Locating the pressure at which Ta2O5 (I4/mmm) attains a target band gap

The question addressed is which pressure brings the band gap of Ta2O5 (I4/mmm) to 1.65 eV, within 0.01 eV. Answers are obtained from PBE calculations carried out in GPAW. Within this study, a crystal can be evaluated at 0, 1.5, 3, 4.5 and 6 GPa only.

At 1.5 GPa, the initial calculation yields 1.68 eV. As the result exceeds the target and its dependence on the setting is not yet known, a second point is taken at 0 GPa, which gives 1.65 eV. With this result inside the tolerance, the search is complete after two runs.